Dependence of the mean nearest-neighbour distance of BP (wurtzite) on biaxial strain in the (0001) plane

The question is at which biaxial strain in the (0001) plane the mean nearest-neighbour distance of BP (wurtzite) reaches 1.964 Å, within 0.002 Å. Calculations with GFN1-xTB in tblite answer it. Calculations are available only at -2, -1, 0, +1 and +2 %, so the answer must be chosen from these settings.

The search begins at 0 % with a value of 1.979 Å. The value so far is too high. Since stretching a crystal usually moves its atoms apart, the next run uses -2 %, which gives 1.951 Å. From a linear estimate based on the last two runs, the target should lie near -1.1 %. The run at -1 %, the nearest available setting, gives 1.965 Å. The result is within the tolerance, which ends the search after three runs.